Calculations with SIESTA 5.4.2 at the PBEsol level were used to find the biaxial strain in the (0001) plane for which the mean nearest-neighbour distance of AlInP2 (P3m1) lies within 0.002 Å of 2.412 Å. I could run the calculations only at the following settings: -4.5, -3, -1.5 and 0 %.

My first calculation was made at −4.5 % and gave 2.386 Å. It is known that stretching a crystal usually moves its atoms apart. Because the current value was too low, this pointed to −1.5 % as the next setting, and the run there gave 2.412 Å. This is within the tolerance, so the search ended there after two runs.